### Finding the strain along [0001] under uniaxial stress that gives Si7PbC8 (P3m1) a target density

Goal: a density of 4.603 g/cm³ (tolerance 0.007 g/cm³) for Si7PbC8 (P3m1), by adjusting the strain along [0001] under uniaxial stress. Method: PBE in VASP 6.6.1. Only the settings -3, -2, -1 and 0 % are open to me for calculations.

Starting point: 0 %, result 4.554 g/cm³. The value so far is too low. Since stretching a crystal usually lowers its density, I moved to -1 %, which gave 4.589 g/cm³.

The value moved the right way, but not enough. The next run, at -3 %, gave 4.660 g/cm³. Since -3 % and -1 % bracket the target, I tried -2 %, between them, and got 4.625 g/cm³. I found no setting that gives 4.603 g/cm³ within the tolerance. The settings -2 % and -1 % are adjacent, and their results lie on either side of the target without reaching it. Of the two, -1 % comes closest with 4.589 g/cm³. Interpolating linearly, the target would be reached at about -1.4 %.